Calculations with PET-OMAD-S in UPET locate the pressure that brings the volume per atom of ZnSiN2 (P3m1) to 10.217 Å³, within 0.020 Å³. The runs are restricted to 0, 1.5, 3, 4.5 and 6 GPa.

At 0 GPa the result is 10.461 Å³.

With the current value too high, the search moves to 3 GPa, because pressure lowers the volume per atom. This setting gives 10.295 Å³.

By a straight line through the two latest runs, the target lies at about 4.4 GPa, so 4.5 GPa is next, giving 10.218 Å³.

As this lies within the tolerance, no further runs are needed. The search took three runs.